Which of 11 films with (11-20) faces has an ionisation energy of 5.771 eV, within 0.050 eV? Ionisation energy is calculated one candidate at a time with PBEsol in GPAW. Geometries come from an earlier relaxation with PBE. Band gap for each candidate, from earlier calculations:

| candidate | crystal structure | film | band gap (eV) |
|---|---|---|---|
| Zn3TeSeS(11-20) | P3m1 | 4.1 Å | 2.7 |
| Zn2CdTe3(11-20) | P3m1 | 6.7 Å | 1.7 |
| GaAlN2(11-20) | P3m1 | 7.9 Å | 2.1 |
| BP(11-20) | wurtzite | 11.2 Å | 0.9 |
| Si3C(11-20) | R3m | 3.4 Å | 0.8 |
| AlGaBiSb(11-20) | R3m | 4.5 Å | 1.0 |
| GaAuAsP(11-20) | R3m | 5.8 Å | 0.3 |
| Mg2SeS(11-20) | P3m1 | 10.4 Å | 2.9 |
| ZnS(11-20) | wurtzite | 7.7 Å | 2.6 |
| GaInAsP(11-20) | P3m1 | 4.1 Å | 1.9 |
| AlGa2SbP2(11-20) | P3m1 | 6.1 Å | 0.3 |

In earlier results for films with (11-20) faces, the ionisation energy is mostly higher when the band gap is larger. This is used to pick candidates. GaInAsP(11-20) first: 5.470 eV. That is too low, so the next candidate has a larger band gap: ZnS(11-20), with 2.6 eV. It gives 6.256 eV. Linear estimate from the last two results: band gap about 2.2 eV. Closest remaining is GaAlN2(11-20), at 2.1 eV, giving 5.760 eV. This crystal lies within tolerance of the target, and the search is complete.